I looked for a crystal among 13 crystals that contain nitrogen whose density is 2.392 g/cm³ to within 0.300 g/cm³, computing one at a time with PET-MAD-S 1.6 in UPET.

For all candidates the mean atomic mass is known already:

```
candidate	mean atomic mass (u)
Al4PN3 (P3m1)	22.62
Ta3NbN5 (Cm)	78.42
Ga3As2N (P3m1)	62.17
ZrWN (P3m1)	96.36
YAl2InN4 (I-4m2)	39.21
BaZnNF (P4/nmm)	58.93
GaAl3N4 (Cm)	25.84
Ti5MoN6 (C2/m)	34.94
ZnSnN2 (P-6m2)	53.03
Si2CN4 (Aea2)	17.74
ScInBiN3 (I4mm)	68.46
Sc2GaBN4 (Pm)	28.31
VMoN2 (P-6m2)	43.73
```

The choice uses a trend from earlier results for crystals that contain nitrogen: where the mean atomic mass is higher, the density is mostly higher too.

1. First candidate GaAl3N4, result 4.024 g/cm³.
2. Above the target. A lower mean atomic mass is tried with Si2CN4 (17.74 u), which gives 2.234 g/cm³.

So this one matches 2.392 g/cm³, and the search ends here.